## GaN (wurtzite): determination of the pressure required for a specified band gap

The task is to find the pressure at which the band gap of GaN (wurtzite) reaches 2.08 eV, to within 0.02 eV. Calculations with PBEsol+D3(BJ) in GPAW are used to answer it. Only the settings 0, 4, 8 and 12 GPa are available for calculation.

The first run, at 12 GPa, gives 2.19 eV. Because the first setting was at the edge of the range and its value was too high, the remaining settings all lie in one direction. 8 GPa follows and returns 2.08 eV. That lies within tolerance, and no further runs are needed.